This section finds the thickness of a hydrogen-capped film with (001) faces at which Ge (P4_32_12) has a surface energy relative to the bulk and H2 of 0.363 J/m², within 0.003 J/m². The runs use PET-OMat-S in UPET 0.3.1. The calculations cover only the settings 3.6, 5.3, 7.1 and 8.9 Å.

A first run is made at 3.6 Å. The result is 0.233 J/m². Too low a result at the end of the range leaves only one direction open. The first run gave such a result. The next run therefore uses 5.3 Å. It yields 0.342 J/m².

The last step went the right way, but not far enough. The next run is at 7.1 Å, further on. It gives 0.361 J/m². With this, the target is reached. Three runs were needed in total.